Target: volume per atom of ZrHf4Se10 (P-3m1) equal to 24.2 Å³ ± 0.1 Å³, varying the biaxial strain in the (0001) plane. Method: r2SCAN+D3(BJ), run in VASP. Calculations are available only at the following settings: -2.4, -1.6, -0.8 and 0 %.

The first run, at 0 %, gives 25.2 Å³. The setting -0.8 % is chosen next, since the value so far is too high and stretching a crystal usually gives it more volume. The calculation at -0.8 % gives 24.9 Å³. The linear estimate based on the last two runs is -2.67 %. At -2.4 %, the nearest setting available, the result is 24.2 Å³. The result lies within the tolerance, so the search ends here.